# Finding the strain along [0001] under uniaxial stress that gives a target volume per atom for RhPb (P6/mmm)

Target: volume per atom of RhPb (P6/mmm) equal to 20.213 Å³ within 0.008 Å³, varying strain along [0001] under uniaxial stress. Method LDA, code GPAW 26.7.0. Only 0, +0.5, +1 and +1.5 % can be run, and nothing in between.

Starting at 0 % gives 20.108 Å³.

The value so far is too low. Since stretching a crystal usually gives it more volume, the next setting to try is +1 %, which gives 20.211 Å³.

That is within the tolerance of the target, so the search stops here after two runs.